The aim here is to find the biaxial strain in the (100) plane for which MgCoO2 (Cm) has a strain normal to the plane of 0.99 %, to within 0.10 %. Calculations were carried out with MACE at the MACE-MPA-0 level. Runs are available at -1, -0.5, +0.5 and +1 % and at no other settings.

Starting at +1 %, we obtain -1.01 %. The value obtained so far is too low. Since a crystal that is stretched in a plane usually gets thinner across it, the next run was made at +0.5 %, which gives -0.50 %.

From the last two runs, a linear estimate puts the target at approximately -0.96 %. At -1 %, the closest available setting, the value is 1.03 %. This lies within the tolerance, and the search ends here.